This record asks which of 8 crystals that contain copper has a Young's modulus of 80 GPa, to within 3 GPa. The Young's modulus is calculated for one candidate at a time with EAM in LAMMPS 22 Jul 2025. The table below lists the volume per atom of each candidate, taken from earlier calculations.

```
candidate           volume per atom (Å³)
Co5NiCu2 (P4/mmm)                   11.3
Co3Cu (Cu3Au type)                  11.3
Cu2AgAu (P4/mmm)                    14.6
Co4Ni2Cu5Pt (Pmm2)                  11.5
Co2Ni3Cu2 (Cm)                      11.2
Co4NiCu5Pt2 (Pmm2)                  11.7
TiCu4W (F-43m)                      13.2
AlCo2Cu (P3m1)                      12.4
```

Among crystals that contain copper, a larger volume per atom has mostly gone with a lower Young's modulus in earlier results. The search used this as a guide. Starting with AlCo2Cu, the calculated Young's modulus is 97 GPa. With the result too high, the next choice is TiCu4W, which has a larger volume per atom (13.2 Å³). The calculation gives 174 GPa. TiCu4W did not follow the expected tendency and moved away from the target, so volume per atom is only a partial guide. Further candidates follow. As the result exceeds the target, the next candidate has a larger volume per atom. Cu2AgAu (14.6 Å³) yields 79 GPa. As this is close enough to the target of 80 GPa, no further crystals were examined.